### Searching crystals of space group P3m1 for a target minimum optical phonon frequency

PET-MAD-S 1.6 calculations in UPET are run on 11 crystals of space group P3m1, one at a time, until one shows a minimum optical phonon frequency of 44.3 cm⁻¹ within 2.0 cm⁻¹.

The volume per atom of every candidate is known from earlier calculations and listed below.

| candidate | volume per atom (Å³) |
|---|---|
| Ga5InP6 | 21.112 |
| AlIn2B5N8 | 8.632 |
| MgHg5Se3S3 | 27.337 |
| ScGaIn2N4 | 14.247 |
| GaIn2Sb2As | 30.757 |
| HgZnTe2 | 31.919 |
| Si5Ge2SnC4 | 14.285 |
| MgHg2Te2Se | 32.797 |
| ZnHgSe2 | 26.135 |
| Cd4HgTe5 | 35.303 |
| Al5GaP2N4 | 13.245 |

The choice follows a trend from earlier results for crystals of space group P3m1: where the volume per atom is larger, the minimum optical phonon frequency is mostly lower. The search starts with Al5GaP2N4, which yields 71.7 cm⁻¹. To bring the value down, the next choice has a larger volume per atom: ZnHgSe2, with 26.135 Å³, giving 32.6 cm⁻¹. A linear estimate from the last two results places the target near a volume per atom of 22.278 Å³. The closest candidate left is Ga5InP6, at 21.112 Å³, which yields 43.2 cm⁻¹. With this result, the crystal fits the target of 44.3 cm⁻¹, and no further candidates are needed. The search took three runs.